# Locating the pressure at which HfZn2SnO6 (R3) attains a given density

For HfZn2SnO6 (R3), the pressure is sought at which the density equals 7.604 g/cm³ to within 0.030 g/cm³. The calculations employ PBEsol and were run in CP2K 2026.2. The available settings are limited to 0, 4, 8 and 16 GPa, and calculations at intermediate values are not possible.

The initial run was made at 0 GPa and produced 7.521 g/cm³. Because pressure raises the density, a value that is too low indicates which side of the range to pursue. The run at 4 GPa was chosen on that basis and yields 7.692 g/cm³. The search ends without a setting that satisfies the tolerance. The target of 7.604 g/cm³ falls between the results for the adjacent settings 0 GPa and 4 GPa, and both remain outside the tolerance. Of these, 0 GPa comes closest, giving 7.521 g/cm³. A straight line between the two results would reach the target at about 1.9 GPa.